**Finding the pressure that gives In4I2BrCl (Cm) a target mean nearest-neighbour distance**

The question is which pressure brings the mean nearest-neighbour distance of In4I2BrCl (Cm) to 3.052 Å within 0.001 Å. I calculate this with PBEsol in the unnamed plane-wave code. Only the settings 0, 0.5, 1 and 1.5 GPa can be calculated here.

At 0 GPa, the first result is 3.062 Å. So far the result is too high, and pressure usually brings the atoms closer together. I therefore tried 1 GPa next and got 3.043 Å. From a straight line through the last two points, the target should lie at about 0.53 GPa. The closest setting I can use is 0.5 GPa, and it gives 3.052 Å. This is within the tolerance, so I stopped after three runs.